To see where the strain normal to the plane of AlGa5AsP5 (Cm) comes to -1.0 % within 0.1 %, I varied the biaxial strain in the (001) plane and calculated each case with MACE-MPA-0 in MACE. I can't choose the setting freely. The runs can be done at -1, -0.5, +0.5 and +1 % and at no other values.

Starting at -0.5 %, I got a value of 0.5 %. The value so far was too high. Since a crystal that is stretched in a plane usually gets thinner across it, I knew which side to go to, and the next run at +0.5 % gave -0.5 %. A straight line through the last two runs reaches the target at about +1.00 %. The nearest setting I could use was +1 %, and it gave -0.9 %. This is close enough to -1.0 %, and the search ended with that run.